Locating the strain along [010] under uniaxial stress at which Si2CN4 (P2_1/m) attains a prescribed minimum direct gap

The question here is at which strain along [010] under uniaxial stress the minimum direct gap of Si2CN4 (P2_1/m) reaches 3.96 eV, within 0.03 eV, and calculations with GFN1-xTB in tblite are used to answer it. Only the settings -1, 0, +1 and +2 % are open to calculation, which means that the value in question has to be located within this fixed set.

The first run, at 0 %, gives 3.80 eV. The value so far lies below the target, but one run alone does not reveal the direction in which to move, so a second is made at +2 %, giving 3.42 eV. On a linear estimate based on the last two runs the target lies at roughly -0.8 %. Of the settings available, -1 % comes closest, and there the result is 3.96 eV. This meets the target 3.96 eV within the tolerance, which concludes the search after three runs.